This section looks for a crystal among 13 films that contain phosphorus whose electron affinity is 1.39 eV, give or take 0.04 eV. Candidates are calculated one by one with PBE0@PBE in GPAW 26.7.0. The crystal structures had been relaxed beforehand with PBEsol.

The band gap of every candidate is already known from earlier calculations. The table below collects these values.

\begin{tabular}{lrrr}
\hline
candidate & crystal structure & film & band gap (eV) \\
\hline
Al2InAsP2(11-20) & P3m1 & 6.0 Å & 1.8 \\
Al6SbAsP4(010) & Cm & 17.9 Å & 1.8 \\
GaPN2O(010) & Cm & 13.2 Å & 5.2 \\
Al2GaP2N(100) & Imm2 & 7.2 Å & 2.2 \\
Al2AsP(11-20) & R3m & 9.9 Å & 2.1 \\
AlGaSbP(11-20) & R3m & 8.2 Å & 2.1 \\
In2PN(110) & – & 8 Å, N at the surface & 0.8 \\
AlInAsP(010) & Pm & 6.1 Å & 1.6 \\
GaIn2AsP2(100) & Imm2 & 8.2 Å & 2.5 \\
YPO4(100) & – & 10 Å, O at the surface & 7.6 \\
Ga3AsP2(010) & Cm & 17.5 Å & 2.3 \\
InP(110) & – & 8 Å, P at the surface & 2.6 \\
Ga3As2P(11-20) & P3m1 & 7.9 Å & 2.4 \\
\hline
\end{tabular}

Among films that contain phosphorus, earlier results indicate that the band gap and the electron affinity tend to move in opposite directions. This is used to guide the choice.

The search opens with AlInAsP(010), and its electron affinity is 4.35 eV.

That is too high, so we turn to a crystal with a larger band gap: YPO4(100), whose band gap is 7.6 eV. It gives 1.42 eV.

That settles it: this is the crystal the search set out to find.